On finding a specified density of states near the Fermi level among elemental crystals

Calculations with rVV10 in Quantum ESPRESSO are used to find, among 11 elemental crystals, one with a density of states near the Fermi level of 0.08 states/eV per atom within 0.02 states/eV per atom. Each calculation treats a single candidate.

For each candidate, the table below gives the volume per atom obtained in previous calculations.

| candidate | volume per atom (Å³) |
|---|---|
| W (bcc) | 16.40 |
| Ge (Pm-3m) | 20.20 |
| Be (hcp) | 7.82 |
| Pb (bcc) | 32.29 |
| Be (P4_2/mnm) | 7.91 |
| Mo (fcc) | 16.38 |
| Na (bcc) | 35.27 |
| Bi (Pm-3m) | 35.58 |
| Li (bcc) | 19.86 |
| Mg (hcp) | 22.44 |
| Au (fcc) | 18.42 |

Within elemental crystals, those with a larger volume per atom have in earlier results mostly shown a higher density of states near the Fermi level. The next candidate is chosen with this in mind. W is calculated first and gives 0.44 states/eV per atom. Being above the target, the result points to a crystal with a smaller volume per atom. For Be (P4_2/mnm), with 7.91 Å³, the calculation gives 0.09 states/eV per atom. Since this crystal matches the target of 0.08 states/eV per atom, the search concludes with it.